We have 12 crystals that contain iron and want one whose longitudinal speed of sound is 3.6 km/s, plus or minus 0.1 km/s. One candidate at a time, we calculate it with SevenNet-l3i5 in SevenNet.

So before starting, here is the volume per atom of each candidate, as found in earlier calculations.

| candidate | structure | volume per atom (Å³) |
|---|---|---|
| AlInFe2Co4 | P4/nmm | 12.48 |
| AlFe3C | Pm-3m | 10.59 |
| FeNi2Pt | Pmm2 | 12.46 |
| La2FeSiO6 | P-1 | 11.65 |
| MnFeCo2P2 | Pmn2_1 | 11.04 |
| CrFeB2 | I4_1md | 8.28 |
| FePt3 | Cu3Au type | 14.80 |
| Cr2FeCoMo2B4 | P2/m | 9.67 |
| Fe3CoNi8 | Pmmm | 11.03 |
| RbSrFe4As4 | C2/m | 19.43 |
| CrFeTe2 | Pmma | 20.36 |
| Fe2Si3Ge | I4mm | 12.99 |

Earlier results for crystals that contain iron show that those with a larger volume per atom mostly have a lower longitudinal speed of sound. That gives us a way to choose the next candidate.

We start with MnFeCo2P2, and its longitudinal speed of sound comes out at 5.4 km/s.

The result is above the target, so we pick a crystal with a larger volume per atom, namely FePt3 at 14.80 Å³, and get 4.9 km/s.

Since that's too high, we look for a larger volume per atom. For RbSrFe4As4 the volume per atom is 19.43 Å³, and the result is 4.0 km/s.

The value is above the target, so we move to CrFeTe2, with its larger volume per atom of 20.36 Å³. It gives 3.6 km/s.

Since the result is within the tolerance of the target value, this is the crystal we wanted.